## Dependence of the volume per atom of ZnS (wurtzite) on the strain along [0001] under uniaxial stress

For ZnS (wurtzite), the strain along [0001] under uniaxial stress is varied until the calculated volume per atom equals 19.748 Å³ within 0.005 Å³. All runs use Stillinger-Weber in LAMMPS. Calculations are available only at the settings -1, -0.5, 0, +0.5 and +1 %.

At +1 %, the first calculation yields 19.808 Å³. It is established that stretching a crystal usually gives it more volume. Since the value so far is too high, the search moved to 0 %, where the calculation gave 19.749 Å³. Since this value is within the tolerance of the target value, no further runs are needed.